The aim is to find the pressure at which Zn5CdO6 (P3m1) has a mean nearest-neighbour distance of 1.9468 Å, to within 0.0030 Å. The runs use PBE in VASP 6.6.1. The settings available for the runs are 0, 4, 8, 12 and 16 GPa, and no others.

Run one is at 0 GPa. It gives 2.0134 Å.

Because pressure usually brings the atoms closer together and the current value is too high, the next setting to try is 4 GPa. This yields 1.9941 Å.

From the last two runs, a linear estimate points to 13.8 GPa. Rounding to the nearest available setting, we run at 12 GPa and obtain 1.9613 Å.

Following a straight line through the two latest results, the target should lie near 15.5 GPa. The run at 16 GPa, the nearest setting, gives 1.9470 Å.

This meets the target of 1.9468 Å within the tolerance. The search is complete.